## Search among crystals of space group Pna2_1 for a specified minimum optical phonon frequency

We sought, among 9 crystals of space group Pna2_1, a crystal with a minimum optical phonon frequency of 27.55 cm⁻¹, within 3.00 cm⁻¹. The minimum optical phonon frequency was calculated for one candidate at a time with PET-OMat-S in UPET. For reference, the values of mean nearest-neighbour distance obtained in earlier calculations are summarised below for all candidates.

| candidate | mean nearest-neighbour distance (Å) |
|---|---|
| CdP2 | 2.32 |
| CdSb2 | 2.85 |
| CdAs2 | 2.52 |
| GaCuO2 | 1.90 |
| MgGeAs2 | 2.50 |
| MgSiAs2 | 2.43 |
| TiWC | 2.10 |
| MgSiN2 | 1.84 |
| VWC | 2.05 |

For crystals of space group Pna2_1, earlier calculations indicate that the minimum optical phonon frequency is mostly lower where the mean nearest-neighbour distance is larger. This relation informed the order in which candidates were examined.

The calculation for MgSiN2, the first candidate, gives 212.88 cm⁻¹. Since the result is too high, a candidate with a larger mean nearest-neighbour distance was selected, namely CdSb2 (2.85 Å), which gives 27.37 cm⁻¹. This is the crystal sought, identified after two runs.